Using PBE+D3(BJ) in CP2K, we calculate the band gap of 9 crystals that contain zinc one at a time until one comes to 0.744 eV, within 0.070 eV. Before these calculations, the structures were relaxed using PBE, which is not the method used for the values here. We already have the mean atomic mass for all candidates. These values are listed here.

| candidate | structure | mean atomic mass (u) |
|---|---|---|
| Zn2Al3InO8 | Cm | 32.47 |
| MgZn2CdTe4 | Cm | 97.23 |
| ZnAlGaO4 | R3m | 32.30 |
| Mg2ZnCd3Se5S | P3m1 | 73.18 |
| BaSrZn2N2F2 | P2_1/m | 52.72 |
| ZnCdO2 | Pm | 52.45 |
| MgZn3O4 | R-3m | 35.56 |
| CeZnCu | Imm2 | 89.68 |
| ZnIn4CdO8 | F-43m | 54.65 |

For crystals that contain zinc, previous results suggest that the band gap is mostly smaller where the mean atomic mass is higher. The choice is guided by this.

For the first candidate, CeZnCu, the calculation gives 0.000 eV.

Since this falls short, we choose a candidate with a lower mean atomic mass, namely ZnIn4CdO8 (54.65 u). Its result is 1.002 eV.

The result lies above the target. We therefore move to Mg2ZnCd3Se5S, with a higher mean atomic mass of 73.18 u, and obtain 0.865 eV.

It is worth recording where this search finishes. The bounds on the mean atomic mass are 73.18 u and 89.68 u, fixed by the results so far and by the guiding rule, and no untried crystal falls between them. The best we managed was 0.865 eV, for Mg2ZnCd3Se5S, after three runs in total.